### Search over biaxial strain in the (0001) plane for a target mean nearest-neighbour distance in GaInSb2 (R3m)

At which biaxial strain in the (0001) plane does the mean nearest-neighbour distance of GaInSb2 (R3m) reach 2.719 Å, within 0.002 Å? Calculations with PET-OMat-S in UPET answer this. Runs are possible only at -2.4, -1.2, 0, +1.2 and +2.4 %.

First run: 0 %, giving 2.741 Å. Next is −2.4 %, chosen because stretching a crystal usually moves its atoms apart and the value so far is too high. It gives 2.718 Å. This falls within the tolerance, so the search for 2.719 Å ends with two runs.